The pressure at which the mean nearest-neighbour distance of GeO2 (rutile) reaches 1.879 Å within 0.001 Å is sought. It is determined by PBEsol calculations with VASP. The settings available for runs are limited to 0, 1.5, 3 and 6 GPa.

At 0 GPa, a value of 1.885 Å is obtained. It is known that pressure usually brings the atoms closer together. With the current value too high, 3 GPa was therefore chosen next, and 1.881 Å was obtained. The direction was right, but the change was too small. At 6 GPa, further on, 1.876 Å is obtained. The target of 1.879 Å is bracketed by the adjacent settings 3 GPa and 6 GPa, neither of which is close enough. The best available result is therefore 1.881 Å, from 3 GPa. A straight line between the two results reaches 1.879 Å at approximately 4.2 GPa.